This search asks which share of Ga replaced by In gives AlGa3O6 (Cm) a volume per atom of 12.062 Å³, with a tolerance of 0.100 Å³. The answer comes from a series of calculations with PBEsol in VASP. Only 0, 33.3, 66.7 and 100 % are available as settings for the runs, and any answer must be chosen from among them.

The first run is made at 0 % and gives a value of 10.342 Å³. Since the first run sat at the edge of the available settings and its value was too low, all remaining candidates lie on one side. Of these, 33.3 % comes next, and it gives 11.214 Å³. Using a straight line through the last two points, we estimate that the target lies at about 66 %. The run at 66.7 %, the nearest available setting, yields 12.115 Å³. That result is close enough to the target, 12.062 Å³, and the search ends after three runs.